Which of 11 crystals that contain iron has a density of states near the Fermi level of 0.43 states/eV per atom, within 0.02 states/eV per atom? We calculate the density of states near the Fermi level with PBEsol in VASP 6.6.1, one candidate at a time.

Here is the mean atomic mass of each candidate. These values are already known.

```json
[
  {"candidate": "GaFe3Co4 (P4/mmm)", "mean atomic mass (u)": 59.12},
  {"candidate": "MnFePt2 (P4/mmm)", "mean atomic mass (u)": 125.24},
  {"candidate": "FePd (WC type)", "mean atomic mass (u)": 81.13},
  {"candidate": "Fe2CS (Pmc2_1)", "mean atomic mass (u)": 38.94},
  {"candidate": "MnFe6Co (P4/mmm)", "mean atomic mass (u)": 56.12},
  {"candidate": "MnFeCoNi (P4mm)", "mean atomic mass (u)": 57.10},
  {"candidate": "FeCoNi2 (Cmmm)", "mean atomic mass (u)": 58.04},
  {"candidate": "Fe5Co4Ni (Cmmm)", "mean atomic mass (u)": 57.36},
  {"candidate": "ScFe2 (cubic Laves)", "mean atomic mass (u)": 52.22},
  {"candidate": "Fe3Co4Pd (Pm)", "mean atomic mass (u)": 63.71},
  {"candidate": "FeCuH4 (Cmmm)", "mean atomic mass (u)": 20.57}
]
```

Among crystals that contain iron, a higher mean atomic mass mostly goes with a higher density of states near the Fermi level, according to earlier results. That helps us pick the next candidate.

First up is Fe3Co4Pd, with a density of states near the Fermi level of 0.87 states/eV per atom. The result is too high. We move to a lower mean atomic mass and take FeCuH4 (20.57 u). It gives 0.44 states/eV per atom. So the search ends here, after two runs. This is the crystal we wanted.